Selection of a crystal with a given estimated Vickers hardness from crystals of three elements

Using MACE and MACE-MPA-0, the estimated Vickers hardness is calculated for candidates from a set of 10 crystals of three elements, one at a time, until a value within 1 GPa of 15 GPa is found. Earlier calculations give the following values of bulk modulus for the candidates.

```
candidate        bulk modulus (GPa)
Al2InSb3 (P3m1)                  46
In3AsP2 (I-4m2)                  64
Al2SbAs (P3m1)                   61
Si5SnC6 (R3)                    191
Ga3SbP2 (Imm2)                   68
Al2AsP (R3m)                     91
Si3GeC2 (P2_1)                  143
GaIn2Sb3 (Imm2)                  44
B3P2N (Imm2)                    182
Si5SnN8 (Pm)                    176
```

Among crystals of three elements, a higher bulk modulus has mostly gone with a higher estimated Vickers hardness in earlier results. The next candidate is chosen on this basis. Candidate 1: Al2InSb3. Calculated estimated Vickers hardness: 3 GPa. Below target. Selecting a higher bulk modulus: Si5SnN8, bulk modulus 176 GPa, result 13 GPa. Since the value falls short of the target, the search moves to a higher bulk modulus. Si5SnC6, at 191 GPa, gives 20 GPa. Assuming a linear relation between the last two points gives 180 GPa. The remaining candidate closest to this in bulk modulus is B3P2N (182 GPa). Its value is 15 GPa. The result agrees with the target of 15 GPa within the tolerance. This crystal is therefore the one sought, found after four runs.